Picking one of the crystals of three elements to match an effective hole mass

The aim is to find, among 11 crystals of three elements, one with an effective hole mass of 1.75 mₑ (tolerance 0.04 mₑ). Each candidate is calculated in turn with rVV10 in VASP. Geometries come from an earlier relaxation with r2SCAN. Known band gaps from earlier calculations, per candidate:

\begin{tabular}{lr}
\hline
candidate & band gap (eV) \\
\hline
Mg4As2Se (P-6m2) & 0.48 \\
ZrSnO3 (P4mm) & 1.29 \\
Lu2SO2 (Ima2) & 2.14 \\
TiCdN2 (P3m1) & 0.64 \\
Li7TaO6 (R3) & 4.48 \\
Li7NbO6 (R3) & 3.82 \\
Ga2InP3 (I-4m2) & 1.01 \\
Zn2SeS (P3m1) & 1.15 \\
TiNiGe (half-Heusler) & 0.66 \\
Li7VO6 (R3) & 1.82 \\
TiZnN2 (P3m1) & 1.06 \\
\hline
\end{tabular}

Earlier results for crystals of three elements show that those with a larger band gap mostly have a larger effective hole mass. That guides the choice here.

I started with TiNiGe. Result: 0.89 mₑ.

The result is too low. Lu2SO2, whose band gap is 2.14 eV and so larger, gives 1.77 mₑ.

That is close enough to 1.75 mₑ to be within the tolerance, so this crystal is the one sought.